### Crystals that contain lead: finding a crystal by its Young's modulus

The question: which of 9 crystals that contain lead has a Young's modulus of 59 GPa, within 6 GPa? The Young's modulus is calculated with MACE-MPA-0 in MACE, for one candidate at a time.

We start from known values. Earlier calculations give the formation energy listed here for each candidate.

| candidate | structure | formation energy (eV/atom) |
|---|---|---|
| Si5PbN8 | Pm | −0.6732 |
| Ge4SnPb | P2_1 | 0.1009 |
| Si14GePb | P-42m | 0.0978 |
| Si7PbC8 | P3m1 | 0.0129 |
| SrSnPb | P6_3/mmc | −0.4112 |
| Si6SnPb | R3m | 0.2119 |
| Li4ZrPbO6 | C2 | −2.1812 |
| Zr7Pb2O16 | R-3 | −3.1512 |
| Si2Ge3Pb2C | Pmm2 | 0.3478 |

We use a rule from earlier results for crystals that contain lead. A higher formation energy usually comes with a lower Young's modulus. This guides the choice.

We begin with Si5PbN8. It gives 183 GPa. Too high. The next candidate should have a higher formation energy. We take Si2Ge3Pb2C (0.3478 eV/atom), which gives 24 GPa. A straight line through the last two results puts the target at a formation energy of about 0.1231 eV/atom. Of the candidates left, Ge4SnPb comes nearest, at 0.1009 eV/atom, and it gave 62 GPa. The search ends here. This crystal is the one.